The aim is to find the biaxial strain in the (010) plane at which the band gap of Zn4TeSe2S (Pm) reaches 0.82 eV, to within 0.02 eV. Calculations with PBE+D4 in CP2K are used for this. Each structure had first been relaxed with PBEsol. No settings other than -1.5, -0.75, 0, +0.75 and +1.5 % are available for calculation.

Starting at +0.75 % gives 0.72 eV. This lies below the target, and one point gives no direction. A second run at +1.5 % returns 0.62 eV. A straight line through the last two runs reaches the target at about 0.00 %. The nearest available setting is 0 %, which gives 0.81 eV. That is close enough to 0.82 eV, and the search finishes here.